Tuning the formation energy of Zn4Cd2Te3S3 (Cm) through the share of Te replaced by Se

Calculations with the unnamed code, using r2SCAN, are employed to determine the share of Te replaced by Se at which the formation energy of Zn4Cd2Te3S3 (Cm) equals -0.85 eV/atom to within 0.01 eV/atom. Calculations are, however, available only at 0, 33.3, 66.7 and 100 %, so the answer must be drawn from these settings alone.

Starting at 0 %, one obtains -0.68 eV/atom. At the extreme setting tried first, the value came out too high. This leaves only the settings on one side of it, and of these 33.3 % is the next to be tried, yielding -0.71 eV/atom.

Since the previous step fell short, the setting is advanced to 66.7 %, where the result is -0.77 eV/atom. The direction was correct and the distance insufficient. A run at 100 %, further along, gives -0.85 eV/atom. As this is within the tolerance of the target, the search is complete, having required four runs in all.